Using UPET 0.3.1 with PET-MAD-S 1.6, we calculate the maximum zone-centre phonon frequency without LO shift of 9 crystals of space group P3m1 one at a time, until one reaches 591.8 cm⁻¹ within 20.0 cm⁻¹. Earlier calculations give the mean nearest-neighbour distance of each candidate, listed below.

```
candidate	mean nearest-neighbour distance (Å)
YAl2GaN4	1.943
Si2GeSn	2.464
ScAlAs2	2.501
Al2GaAs2N	2.198
AlInSbN	2.155
Ga6Sb3AsP2	2.479
Al3Ga3AsP5	2.377
Si4Sn3C5	2.015
TiMoCN	2.157
```

The choice is guided by earlier results for crystals of space group P3m1: where the mean nearest-neighbour distance is larger, the maximum zone-centre phonon frequency without LO shift is mostly lower. Starting from ScAlAs2, the calculated maximum zone-centre phonon frequency without LO shift is 335.0 cm⁻¹. Below target, so we choose a smaller mean nearest-neighbour distance. Al3Ga3AsP5 (2.377 Å) gives 470.2 cm⁻¹. Since the result falls short, the next pick has a smaller mean nearest-neighbour distance: Al2GaAs2N at 2.198 Å, yielding 588.1 cm⁻¹. The search is therefore over: this crystal meets 591.8 cm⁻¹.